We search 14 films that contain scandium for an ionisation energy of 5.403 eV, within 0.100 eV, running PBEsol in SIESTA 5.4.2 for one candidate at a time. These calculations start from structures that had already been relaxed with r2SCAN.

For each candidate, the band gap from earlier calculations is listed here.

| candidate | crystal structure | film | band gap (eV) |
|---|---|---|---|
| ScInN2(11-20) | P3m1 | 7.1 Å | 1.409 |
| ScAl2GaO6(10-10) | P-3m1 | 5.4 Å | 2.292 |
| ScGaN2(11-20) | P3m1 | 6.7 Å | 2.067 |
| Sc2GeTe4(100) | I-4m2 | 8.7 Å | 0.549 |
| ScInO3(11-20) | P3m1 | 11.8 Å | 2.131 |
| YSc5N6(010) | Cmmm | 6.8 Å | 0.178 |
| ScAlN2(010) | Cm | 5.1 Å | 2.060 |
| YSc2AlInN5(010) | Imm2 | 4.6 Å | 1.063 |
| Sc2AlN3(001) | I4/mmm | 6.5 Å | 0.650 |
| YSc4N5(100) | C2/m | 9.3 Å | 0.604 |
| MgScGaO4(11-20) | R3m | 4.9 Å | 3.112 |
| Sc3Al2N5(100) | C2/m | 8.8 Å | 0.900 |
| Sc2AlIn3N6(010) | C2/m | 14.4 Å | 0.440 |
| Sc2O3(100) | C2/m | 16.9 Å | 3.722 |

For films that contain scandium, earlier results show that the ionisation energy is mostly higher where the band gap is larger. We let this guide the search.

For ScGaN2(11-20), the first crystal calculated, the ionisation energy is 4.269 eV.

Because the result is too low, Sc2O3(100) is calculated next. Its band gap of 3.722 eV is larger, and it yields 6.500 eV.

The linear estimate from the last two results points to a band gap near 2.908 eV. The nearest remaining crystal is MgScGaO4(11-20) (3.112 eV), which gives 5.397 eV.

This crystal meets the target, and the search ends after three runs.